We determine the biaxial strain in the (100) plane for which the volume per atom of Zr4HfO10 (I4/m) comes to 11.50 Å³, within 0.01 Å³, by a sequence of calculations with SevenNet-l3i5 in SevenNet 0.13.0. At settings other than 0, +0.5, +1 and +1.5 %, no runs could be done.

The first run, at +0.5 %, gives 11.35 Å³. It is known that stretching a crystal usually gives it more volume. With the current value too low, the search therefore moves to +1 %, where the result is 11.43 Å³.

A linear estimate from the last two results places the target near +1.44 %. The run is made at +1.5 %, the closest available setting, and yields 11.50 Å³. The deviation from the target is now within the tolerance, and the search is concluded.